The task is to find the pressure for which the minimum direct gap of BAs (zinc blende) equals 3.307 eV, allowing 0.005 eV. Runs are done with PBEsol in Quantum ESPRESSO 7.5. Only 0, 3, 6 and 12 GPa can be run, and nothing else is available.

Run 1, at 0 GPa, gives 3.258 eV. A value below the target at the end of the range leaves only one direction open. The run with 6 GPa comes next and gives 3.310 eV. This is close enough to 3.307 eV, so the search ends here, after two runs.